Goal: a minimum direct gap of 1.02 eV for AlInCdO4 (R3m), within 0.01 eV, by varying the biaxial strain in the (11-20) plane. All runs use PBEsol in VASP 6.6.1. Only the settings -1.6, -0.8, 0, +0.8 and +1.6 % are available for runs.

The first run, at −1.6 %, gives 1.17 eV. The first run used an end of the available range and gave a value above the target. Only settings on one side remain, so −0.8 % is run next. It gives 1.12 eV. A straight line through the last two runs reaches the target at about +0.80 %. The nearest available setting, +0.8 %, gives 1.02 eV. The tolerance is met, which completes the search after three runs.